Among 11 crystals of two elements, we seek one with a transverse speed of sound of 4.337 km/s (within 0.100 km/s). Candidates are calculated singly, with PET-OMat-S in UPET, until one meets this. For each candidate we already know the mean atomic mass, as listed below.

<table>
<tr><th>candidate</th><th>mean atomic mass (u)</th></tr>
<tr><td>BSb (wurtzite)</td><td>66.28</td></tr>
<tr><td>Si9Sn (Imm2)</td><td>37.15</td></tr>
<tr><td>CsBi2 (cubic Laves)</td><td>183.62</td></tr>
<tr><td>Tl4C3 (R-3m)</td><td>121.94</td></tr>
<tr><td>SiC4 (R-3m)</td><td>15.23</td></tr>
<tr><td>CoPt7 (Fm-3m)</td><td>178.06</td></tr>
<tr><td>Ti3Ga (I4/mmm)</td><td>53.33</td></tr>
<tr><td>Pt5Ir4 (I4/mmm)</td><td>193.81</td></tr>
<tr><td>CoAu (P4/mmm)</td><td>127.95</td></tr>
<tr><td>La7Sc (P-6m2)</td><td>127.17</td></tr>
<tr><td>PdIr4 (C2/m)</td><td>175.06</td></tr>
</table>

Since earlier results for crystals of two elements show the transverse speed of sound mostly to be lower when the mean atomic mass is higher, the candidates are chosen with this in mind. Starting with CoPt7, we obtain a transverse speed of sound of 1.798 km/s. As the result lies below the target, the next choice is Tl4C3, with a lower mean atomic mass of 121.94 u. It gives 1.664 km/s. The result for Tl4C3 moved away from the target, against the rule of thumb, so mean atomic mass is not all that counts. The search goes on. Since the value falls short of the target, the next candidate should have a lower mean atomic mass. This is Si9Sn, at 37.15 u, which yields 4.311 km/s. Since this agrees with 4.337 km/s, the crystal sought has been found, after three runs.